Runs with rigid-ion Morse in LAMMPS are used to find the biaxial strain in the (11-20) plane at which CoNiO2 (R-3m) reaches a volume per atom of 9.665 Å³. A deviation of up to 0.030 Å³ is accepted. The settings available for runs are -2.4, -1.2, 0, +1.2 and +2.4 %, and no others.

The first run, at -1.2 %, gives 9.214 Å³. So far the result is too low. Since stretching a crystal usually gives it more volume, the next run uses 0 %. The result is 9.363 Å³.

The last two runs, joined by a straight line, hit the target near +2.4 %. The closest available setting is +2.4 %, which gives 9.681 Å³. The result lies within the tolerance. No further runs are needed.